Target: lattice parameter a of AsP (P2_1) at 3.571 Å ± 0.020 Å. Variable: share of As replaced by Sb. Method PBE+D3(BJ), program VASP 6.6.1. Runs are available only at 0, 25, 50, 75 and 100 %.

The first calculation, at 50 %, gives 3.734 Å. To see which way to go from a value that is too high, run at 0 %. It gives 3.570 Å. At 0 %: 3.570 Å. Meets 3.571 Å. Search closed after two runs.